The question was which of these 13 crystals of three elements has a maximum zone-centre phonon frequency without LO shift of 1857.13 cm⁻¹, give or take 20.00 cm⁻¹. I ran the candidates one by one with PBE in CP2K.

Earlier calculations give the mean nearest-neighbour distance for each candidate:

| candidate | structure | mean nearest-neighbour distance (Å) |
|---|---|---|
| HfTiS4 | I4_1/amd | 2.29 |
| LiSbS2 | R-3m | 2.74 |
| Pb3SeS2 | P3m1 | 2.82 |
| SiGeSn2 | P3m1 | 2.61 |
| KYC4 | C2/m | 1.76 |
| GaAuTe2 | R3m | 2.71 |
| LaScO3 | P3m1 | 2.20 |
| Cs5ICl4 | P4/mmm | 3.57 |
| Al2SbAs | P3m1 | 2.55 |
| AlGaCu | half-Heusler | 2.51 |
| Al2GaN3 | P3m1 | 1.91 |
| Ta3AlC4 | Cmmm | 2.20 |
| Al2InBi3 | P3m1 | 2.81 |

I chose by mean nearest-neighbour distance. In earlier results for crystals of three elements, crystals with a larger mean nearest-neighbour distance mostly have a lower maximum zone-centre phonon frequency without LO shift.

1. First up was LiSbS2. The result was 284.79 cm⁻¹.
2. That falls short. A crystal with a smaller mean nearest-neighbour distance should help, so I ran KYC4, whose mean nearest-neighbour distance is 1.76 Å. It gave 1865.26 cm⁻¹.

This one fits, so I stopped here.